## Adjustment of pressure to set the lattice parameter c of Ti3V2N5 (R-3m)

At which pressure does the lattice parameter c of Ti3V2N5 (R-3m) come to 35.74 Å, within 0.03 Å? Runs with PBEsol in Quantum ESPRESSO 7.5 were made to find out. Only the settings 0, 5, 10, 15 and 20 GPa were available for the runs.

The first run, at 0 GPa, gave 35.84 Å. With the value so far too high, the search moved to the side indicated by the physics, because pressure usually shortens the lattice parameters. The run at 10 GPa gave 35.50 Å. A linear estimate from the last two runs put the target at about 2.9 GPa. The run was made at 5 GPa, the nearest available, and gave 35.67 Å. Between the neighbouring settings 0 GPa and 5 GPa the result passed through 35.74 Å, but no available setting came within the tolerance. The closest result, 35.67 Å, came from 5 GPa. A linear estimate put the crossing at about 2.9 GPa.

A record of all runs, in the order in which they were performed, is given below.

```
pressure (GPa)  c (Å)
0               35.84
10              35.50
5               35.67
```